A beginner's guide to choosing among sheets that contain zinc by ionisation energy

Here we search 16 sheets that contain zinc for one with an ionisation energy of 7.4 eV, with a tolerance of 0.1 eV. Each step is a PBE calculation in GPAW for a single candidate. From earlier calculations, we already know the band gap of each candidate. They are listed here.

<table>
<tr><th>candidate</th><th>band gap (eV)</th></tr>
<tr><td>Zn2CdHgCl8</td><td>2.809</td></tr>
<tr><td>Zn3SiGe2Cl18</td><td>2.389</td></tr>
<tr><td>MgZnCd2Cl8</td><td>4.087</td></tr>
<tr><td>ZnGa2S4</td><td>1.019</td></tr>
<tr><td>ZnCdI4</td><td>2.232</td></tr>
<tr><td>CaZnH4O4</td><td>2.877</td></tr>
<tr><td>ZnH2O2</td><td>2.350</td></tr>
<tr><td>ZnSn2O3</td><td>2.010</td></tr>
<tr><td>Zn3GeTeSe2S</td><td>1.341</td></tr>
<tr><td>ZnSnI4</td><td>1.570</td></tr>
<tr><td>ZnGeBr6</td><td>1.450</td></tr>
<tr><td>ZnSiCl6</td><td>3.797</td></tr>
<tr><td>ZnSiBr6</td><td>2.344</td></tr>
<tr><td>Zn2Br3Cl</td><td>3.527</td></tr>
<tr><td>MgZnCl4</td><td>4.514</td></tr>
<tr><td>ZnGa2Se4</td><td>0.343</td></tr>
</table>

When we look at earlier results for sheets that contain zinc, a larger band gap tends to go with a higher ionisation energy. That gives us a sensible way to choose.

Starting with CaZnH4O4, we get an ionisation energy of 4.4 eV.

The result is below the target. Following the rule of thumb, we move to a larger band gap and choose MgZnCl4 (4.514 eV), which gives 8.0 eV.

A linear estimate from the last two results suggests a band gap of about 4.241 eV. Among the crystals still left, MgZnCd2Cl8 is nearest, at 4.087 eV. Its result is 8.0 eV.

We are above the target, so we go to Zn2Br3Cl, whose band gap of 3.527 eV is smaller. This gives 7.1 eV.

If the band gap and the result were linked by a straight line, the target would sit at about 3.714 eV. We choose ZnSiCl6, whose band gap of 3.797 eV is closest, and get 7.3 eV.

This is within the tolerance of the target, so this crystal is the one we were looking for.